We seek the share of Si replaced by C at which the bulk modulus of Si3Ge (P-4m2) equals 151.2 GPa to within 9.0 GPa. The calculations use PBEsol as implemented in VASP 6.6.1. Runs are limited to 0, 33.3, 50, 83.3 and 100 %, and no intermediate settings are available.

A first calculation is made at 83.3 % and gives 235.5 GPa. As the result is too high and the direction of change is not yet known, a second calculation follows at 100 %. It yields 267.9 GPa. The last two results define a straight line that meets the target at about 40 %. At 33.3 %, the nearest setting available, the value is 129.4 GPa. A linear estimate from the last two results places the target near 44 %. We therefore run at 50 %, the closest available setting, and obtain 156.6 GPa. The result is within the tolerance of the target value, so no further runs are needed.